### Biaxial strain in the (0001) plane and the volume per atom of BN (wurtzite)

The task is to find the biaxial strain in the (0001) plane that brings the volume per atom of BN (wurtzite) to 6.05 Å³. A deviation of up to 0.01 Å³ is accepted. We use PBEsol in VASP 6.6.1. Only the settings -0.75, 0, +0.75 and +1.5 % are available for runs.

At 0 %, the first run yields 5.89 Å³. A value that is too low calls for a change of setting. Since stretching a crystal usually gives it more volume, the change went toward +1.5 %. This gave 6.05 Å³. This matches the target within the tolerance, so the search ends after two runs.